### Selecting from crystals of four elements by minimum direct gap

The target is a minimum direct gap of 0.96 eV within 0.10 eV. Candidates are 11 crystals of four elements, calculated successively with PBE in VASP 6.6.1. Previously calculated mean nearest-neighbour distances of the candidates are given below.

| candidate | mean nearest-neighbour distance (Å) |
|---|---|
| Zr2HfSnO8 (Amm2) | 2.0568 |
| LaNbPb2O6 (C2/m) | 2.1449 |
| KLiSO (P3m1) | 2.1014 |
| KLiSO4 (P6_3) | 1.7545 |
| Al4GaAsP4 (Cm) | 2.3926 |
| Li2TaSbO6 (P4/m) | 2.0633 |
| Sc2Ge2Te3S2 (Cm) | 2.6514 |
| KLiH2O2 (Pm) | 1.4091 |
| NaLaTi2O6 (Fm-3m) | 2.1115 |
| Y2Sc3GaN6 (Cm) | 2.2279 |
| SiGeC4N8 (P-43m) | 1.2836 |

For crystals of four elements, earlier results link a larger mean nearest-neighbour distance mostly to a smaller minimum direct gap. This guides the selection. We start with KLiSO4, whose minimum direct gap comes out as 5.43 eV. To lower the result, the next candidate has a larger mean nearest-neighbour distance: Sc2Ge2Te3S2 at 2.6514 Å, yielding 0.72 eV. The result falls short of the target. Next is Al4GaAsP4, with a smaller mean nearest-neighbour distance of 2.3926 Å, which yields 1.77 eV. The search ends without a match. The results so far and the guiding rule place the wanted mean nearest-neighbour distance between 2.3926 Å and 2.6514 Å, but no untried candidate falls in this interval. The closest result is that of Sc2Ge2Te3S2, at 0.72 eV.